Among 11 crystals that contain gallium, I searched for one whose Young's modulus is 72.8 GPa to within 5.0 GPa. Each candidate was calculated separately with MACE-MPA-0 in MACE. For each candidate, the volume per atom from earlier calculations is as follows.

| candidate | structure | volume per atom (Å³) |
|---|---|---|
| La2ScGaO6 | P2_1/c | 12.844 |
| Ga6As5P | P3m1 | 23.226 |
| AlGaPN | Pmm2 | 15.345 |
| Sc2GaAsN4 | Pm | 13.583 |
| Sc4GaIn | P-6m2 | 22.081 |
| Ga5Sb4P | Imm2 | 27.722 |
| LaGa3 | Cu3Au type | 22.323 |
| AlGa7Sb2P6 | Pm | 23.031 |
| AlGa | Aem2 | 19.785 |
| ScAl3Ga2N6 | Cm | 11.545 |
| ScGa2BiO6 | R3 | 11.844 |

Among crystals that contain gallium, earlier results indicate that a larger volume per atom usually comes with a lower Young's modulus. This tells me which candidate to try.

I started with Sc4GaIn and obtained 102.3 GPa. The result is above the target. Next came Ga6As5P, with a larger volume per atom of 23.226 Å³, which gave 88.7 GPa. To bring the value down, I picked Ga5Sb4P, with a larger volume per atom (27.722 Å³), and got 70.7 GPa. This is the crystal the search was meant to find, and no further candidates need checking.